The question here concerns NiO (rock salt): for what biaxial strain in the (110) plane is its Fermi velocity equal to 3.023 ×10⁵ m/s, within 0.010 ×10⁵ m/s? I address it with PBE, as implemented in VASP 6.6.1. The available data are limited to the settings -3, -2, -1 and 0 %.

At 0 %, the starting point, the result is 2.874 ×10⁵ m/s. I began at one end of the range of settings, and the result there was too low. All remaining candidates lie on the opposite side, so the second run uses −1 %. It gives 2.942 ×10⁵ m/s.

Drawing a straight line through the two most recent points, I expect the target at about −2.2 %. The nearest setting I can use is −2 %, giving 3.029 ×10⁵ m/s. This lies within the tolerance of the target, so I end the search here, after three runs.